**Search over biaxial strain in the (0001) plane for a chosen Fermi velocity of PtSe2 (CdI2 type)**

This search looks for the biaxial strain in the (0001) plane at which the Fermi velocity of PtSe2 (CdI2 type) equals 4.942 ×10⁵ m/s within 0.020 ×10⁵ m/s. Each run is an LDA calculation in Quantum ESPRESSO. Runs are possible at -3, -2, -1 and 0 %, and at no settings outside this list.

My first run is at -2 % and gives 4.725 ×10⁵ m/s. Since the result is too low and one point does not show the direction, I add a run at -3 %. It yields 4.577 ×10⁵ m/s.

The straight line through the last two results crosses the target at about -0.5 %. At the nearest setting, -1 %, I get 4.860 ×10⁵ m/s. Drawing a straight line through the last two points, I expect the target at about -0.4 %. The run at 0 %, the nearest setting, gives 4.946 ×10⁵ m/s. The search is complete after four runs, as the result falls within the tolerance.

For reference, here are all the runs from this workflow in the order in which they were carried out.

```
strain (%),mean Fermi velocity (×10⁵ m/s)
-2,4.725
-3,4.577
-1,4.860
0,4.946
```